The biaxial strain in its plane at which the band gap of GeSnI4 (single layer) reaches 1.74 eV, within 0.01 eV, was determined by calculations with PBEsol in FLEUR MaX-R8.1. The crystal structures had been relaxed with PBE before these calculations were made. The answer has to be looked for among -1.5, -0.75, 0, +0.75 and +1.5 %, since runs are possible at these settings only.

A first run was made at 0 % and gave 1.79 eV. Too high a value was obtained, and one run does not show which way to go. A second run at +0.75 % gave 1.77 eV.

The last two runs, joined by a straight line, reach the target at about +1.88 %. The run at +1.5 %, the nearest available setting, gave 1.74 eV. The search was finished after three runs: at +1.5 %, 1.74 eV was obtained, which meets the target of 1.74 eV.